Among 15 crystals of space group P-3m1, we search for one with a degree of spin polarisation near the Fermi level of 28.5 % within 2.0 %, calculating each candidate separately with PBE in VASP. All structures used here had first been relaxed with PBEsol.

The following table gives the known mean atomic mass of each candidate.

| candidate | mean atomic mass (u) |
|---|---|
| Mn3CrTe4 | 91 |
| Zn2Cr3Au | 81 |
| CoIr | 126 |
| CoIr2Ru3 | 124 |
| Sr2VSnS6 | 54 |
| Zn2Fe3Au | 83 |
| Fe2N3 | 31 |
| Ba2VCrS6 | 57 |
| CoCuPd | 76 |
| Mn4Sn2CN | 60 |
| Co2N3 | 32 |
| MnNiTe2 | 92 |
| Mn2NiO3 | 36 |
| Mn3Zn2Au | 82 |
| HfCrN2 | 65 |

Earlier results for crystals of space group P-3m1 show that those with a higher mean atomic mass mostly have a lower degree of spin polarisation near the Fermi level. This was used to guide the choice of the next candidate. Starting with CoIr2Ru3, the calculated degree of spin polarisation near the Fermi level is 7.9 %. Too low, so a crystal with a lower mean atomic mass is tried: MnNiTe2, at 92 u, which gives 9.6 %. Because this is too low, we move to a lower mean atomic mass and calculate HfCrN2, whose mean atomic mass is 65 u. This gives 27.9 %. This crystal is therefore the one the search was looking for.